### A wanted volume per atom for Cd3Hg2Se2S3 (R3m) by adjusting the biaxial strain in the (0001) plane

Calculations with r2SCAN in the unnamed code are used to find the biaxial strain in the (0001) plane at which the volume per atom of Cd3Hg2Se2S3 (R3m) equals 26.57 Å³ within 0.02 Å³. The available settings are -1.5, -1, -0.5 and 0 %. No other setting can be run.

The search begins at 0 %, with a result of 27.00 Å³. It is known that stretching a crystal usually gives it more volume. Because the current value is too high, the next run used -0.5 % and obtained 26.85 Å³.

A linear estimate puts the target at roughly -1.43 %, so the next run is at -1.5 %, the closest setting. It gives 26.56 Å³. This is within the tolerance. The search is complete after three runs.